Selection of crystals that contain potassium by band gap

The objective is to find, among 15 crystals that contain potassium, a crystal whose band gap is 1.090 eV within 0.100 eV. Each candidate is calculated separately with HSE06@PBE in GPAW. The crystal structures used here had previously been relaxed with PBE.

Each candidate is listed below together with its known mean atomic mass.

```
candidate  structure  mean atomic mass (u)
K2TaNbO6         R3m                    45
K2LaLuS4        C2/m                    65
K4NaAgCl6       Cmmm                    42
K3NbO8         I-42m                    28
K2ZrAlBO6        R3m                    28
KHF2          I4/mcm                    20
KLaSn2O6      P4/mmm                    51
KAuO2           Cmcm                    67
KLaHf2O6       Fm-3m                    63
CsKI2          P-3m1                   106
K2GeAs2         Ibam                    60
K2TaAsO6       Fm-3m                    43
KAs4IO6       P6/mmm                    47
KAu2Br3         Cmcm                   112
KNbSe2      P6_3/mmc                    72
```

Earlier results for crystals that contain potassium show that those with a higher mean atomic mass mostly have a smaller band gap. This guides the choice of the next candidate.

The first candidate is KLaSn2O6, whose band gap comes out as 2.715 eV. To lower the result, the next crystal has a higher mean atomic mass: KNbSe2, at 72 u. Its calculation gives 1.021 eV. The search is therefore complete, with this crystal as the result after two runs.